Search over number of layers for a target minimum direct gap of GeSnS2 (Pmc2_1)

For GeSnS2 (Pmc2_1), the number of layers is varied until the minimum direct gap comes to 0.968 eV, within 0.040 eV. The calculations use rev-vdW-DF2 in VASP. Only the settings 1, 2, 3 and 4 layers are available for runs.

At 4 layers, the result is 0.685 eV. Too low at the extreme setting, so the next run moves inward. At 2 layers the result is 1.293 eV. The target is bracketed by 2 layers and 4 layers. Running at 3 layers, in between, gives 0.995 eV. This matches the target within tolerance. Three runs in total.